Target volume per atom for TiAl (P4/mmm): search over strain along [001] under uniaxial stress

The aim is to find the strain along [001] under uniaxial stress at which the volume per atom of TiAl (P4/mmm) reaches 15.969 Å³, within 0.005 Å³. This is determined by calculations with SCAN+rVV10 in VASP. Calculations are available only at the following settings: -1, -0.5, 0, +0.5 and +1 %.

The first run, at +0.5 %, gives 15.990 Å³. It is known that stretching a crystal usually gives it more volume. As the value was too high, the search moved to −0.5 %, and the result was 15.946 Å³. A linear estimate based on the last two runs points to about +0.02 %, and the nearest available setting, 0 %, yields 15.967 Å³. This meets the target within the tolerance. In total, three runs were needed.